**Finding a chosen ionisation energy among sheets that contain zirconium**

Goal: among 13 sheets that contain zirconium, find one with an ionisation energy of 7.09 eV (tolerance 0.08 eV). Each candidate is calculated separately in GPAW at the HSE06@PBE level. Structures used here were first relaxed at the PBE+D3(BJ) level. Each candidate already has a calculated band gap. These are:

```
candidate           form  band gap (eV)
ZrHfSn2S8       2 layers            2.2
ZrHfO4      single layer            6.4
ZrHf2Se6        3 layers            1.1
ZrP2H2O6        2 layers            6.4
ZrBrN           2 layers            3.1
ZrSn2S6     single layer            1.9
ZrCl2       single layer            1.5
ZrSnSe3S    single layer            1.6
ZrSn3S8         2 layers            1.7
ZrS2            3 layers            2.0
ZrHf3Se4S4  single layer            1.5
ZrHf2Se3S3      2 layers            1.4
ZrHfS4          4 layers            1.9
```

Among sheets that contain zirconium, a larger band gap mostly goes with a higher ionisation energy, according to earlier results. The choice follows this.

Starting with ZrHfO4, the ionisation energy comes out at 9.06 eV. Since the value is too high, a crystal with a smaller band gap is chosen next. This is ZrHfSn2S8, with 2.2 eV, and it gives 7.16 eV. This crystal fits the target, and the search ends after two runs.